Here the question is which of 12 films with (110) faces has an ionisation energy of 3.019 eV, within 0.200 eV. To answer it, I calculate the ionisation energy with HSE06@PBE in GPAW 26.7.0, one crystal at a time. The geometries were fixed in advance by a relaxation with PBE, and these calculations used them as they were.

For each candidate, the band gap is known from earlier calculations and is given here.

```
candidate       crystal structure                     film  band gap (eV)
Pb2TeS(110)                P4/mmm                   12.6 Å          0.966
Ta2O5(110)                   Cmmm                    7.4 Å          4.629
SnO2(110)                  rutile                   10.2 Å          2.105
InAgS2(110)                 I-42d                    8.4 Å          2.131
BaO(110)                rock salt                   11.9 Å          2.837
Cs2HgO2(110)               I4/mmm                    6.4 Å          3.542
SiGeO4(110)                I4_1md                    8.7 Å          4.607
In5Sb2As3(110)                  –  11 Å, Sb at the surface          0.836
BN(110)               zinc blende                   11.5 Å          3.953
CsKSnCl6(110)               F-43m                   11.2 Å          3.954
SnPb2S3(110)               I4/mmm                    8.9 Å          1.155
Ba2AgSb(110)              Heusler                   11.8 Å          0.611
```

For films with (110) faces, earlier results suggest that the ionisation energy is mostly higher where the band gap is larger. I let this guide the search.

I begin the search with SnO2(110) and obtain an ionisation energy of 8.633 eV. The result lies above the target. Next I take Ba2AgSb(110), with a smaller band gap of 0.611 eV, and obtain 3.079 eV. With this crystal I have found the one with 3.019 eV, after two runs in all.